This search looks for the share of Cd replaced by Hg that gives CdNi2Pb (P-6m2) a volume per atom of 18.37 Å³, within 0.01 Å³. All runs use PBE in VASP. Only a fixed set of settings is available for runs, namely 0, 33.3, 66.7 and 100 %.

The first result, at 66.7 %, is 18.46 Å³. The value is too high, but one run does not show the direction. We try 33.3 % next and get 18.40 Å³. That moved in the right direction, just not far enough. The next run is at 0 %, with a result of 18.33 Å³. So the target of 18.37 Å³ is bracketed by two neighbouring settings, 0 % and 33.3 %, without either being close enough. The closest result is 18.40 Å³, for 33.3 %. A linear estimate between the two puts the crossing at about 19 %.